## Selection among crystals of space group R3m of a crystal with a prescribed effective electron mass

One of 11 crystals of space group R3m with an effective electron mass of 0.512 mₑ, within a tolerance of 0.050 mₑ, is sought. The candidates are calculated in turn with PBEsol, using CP2K. The crystal structures had been relaxed beforehand with r2SCAN.

From earlier calculations, the minimum direct gap is known for each of the candidates. The table below gives these values.

| candidate | minimum direct gap (eV) |
|---|---|
| RbKNb2O6 | 2.433 |
| K2TaNbO6 | 2.128 |
| NaAsBrN | 1.412 |
| Al2In3As3P2 | 0.554 |
| Si2GeN4 | 2.606 |
| CsKNb2O6 | 2.815 |
| Al2In3P5 | 1.087 |
| Al5B2P7 | 1.219 |
| AlGaIn3P5 | 0.707 |
| Al5B2As7 | 0.405 |
| ScAlO3 | 4.319 |

Earlier results for crystals of space group R3m show that those with a larger minimum direct gap mostly have a larger effective electron mass. This is used to guide the choice of candidates.

1. A value of 0.102 mₑ results for Al5B2As7, the first candidate.
2. Since the value falls short of the target, a candidate with a larger minimum direct gap is chosen, namely NaAsBrN (1.412 eV). The calculation yields 0.487 mₑ.

This crystal meets the target of 0.512 mₑ within the tolerance and is thus the one that was sought. The search required two runs.